Aim: a crystal among 9 films with (010) faces that contain tellurium with an ionisation energy of 5.34 eV, within 0.03 eV. Method: r2SCAN in VASP, one candidate at a time.

For each candidate the mean nearest-neighbour distance is available from earlier calculations and is listed here.

```
candidate       crystal structure    film  mean nearest-neighbour distance (Å)
ZnHg2Te3(010)                Imm2  13.8 Å                                2.702
Ge6TeSe5(010)                  Cm   5.9 Å                                2.440
GeSnTe2(010)                   Cm   6.4 Å                                2.750
Cd4TeSeS2(010)                 Cm   8.6 Å                                2.554
Cd2TeSe(010)               Pmn2_1   8.9 Å                                2.677
Zn5TeSeS3(010)               Imm2   7.9 Å                                2.342
Ge2Sb2Te5(010)                 Cm  12.0 Å                                2.776
ZnInAgTe3(010)                 Cm   8.9 Å                                2.668
GaInTeS2(010)                Imm2   7.5 Å                                2.431
```

For films with (010) faces that contain tellurium, earlier results show the mean nearest-neighbour distance and the ionisation energy mostly moving in opposite directions: a larger mean nearest-neighbour distance, a lower ionisation energy. I choose the candidates with this in mind. I begin with ZnHg2Te3(010) and obtain an ionisation energy of 5.17 eV. With the result below the target, I go to a smaller mean nearest-neighbour distance and calculate ZnInAgTe3(010) (2.668 Å). It gives 5.33 eV. With this crystal the target is met, and I end the search after two runs.